GaN (wurtzite): setting minimum direct gap by pressure

Target for GaN (wurtzite): minimum direct gap of 2.8 eV, tolerance 0.1 eV. The setting varied is pressure. Calculations use G0W0@PBE in VASP. Geometry came from a prior PBE relaxation. Only 0, 3, 6 and 9 GPa are open for calculation.

The starting run, at 6 GPa, yields 3.1 eV. The value is above target. To find the direction, a second run at 9 GPa gives 3.2 eV. The result moved away from the target, so 3 GPa, on the other side, is next: 3.0 eV. Still short of the target. Further on, at 0 GPa: 2.8 eV. This result is close enough to 2.8 eV, and the search ends.